**Finding the strain along [100] under uniaxial stress that gives TiAl (P4/mmm) the wanted transverse strain**

For TiAl (P4/mmm), I'm looking for the strain along [100] under uniaxial stress that gives a transverse strain of 0.21 % ± 0.06 %, using revTPSS in VASP. The runs are limited to the following settings: -2, -1, +1 and +2 %.

First run at -2 %: 0.53 %.

A crystal that is stretched in one direction usually shrinks across it. Given that the value is too high, -1 % is the sensible next setting, and it gives 0.25 %. That is within the tolerance, so the search stops here.